Calculations at the SevenNet-l3i5 level with SevenNet 0.13.0 were used to find the biaxial strain in its plane for which the film height of MnBi2Te4 (single layer) equals 10.18 Å to within 0.04 Å. The available settings are restricted to 0, +1.5, +3 and +6 %.

A first run at 0 % gave 10.92 Å. The first run sat at the edge of the available settings and exceeded the target. The search therefore moved inward to +1.5 %, where the result was 10.76 Å.

A linear estimate from the previous two runs suggests +6.9 %. Accordingly, +6 % was chosen as the nearest available setting, yielding 10.18 Å. Agreement within the tolerance was thereby reached after three runs, and the search was ended.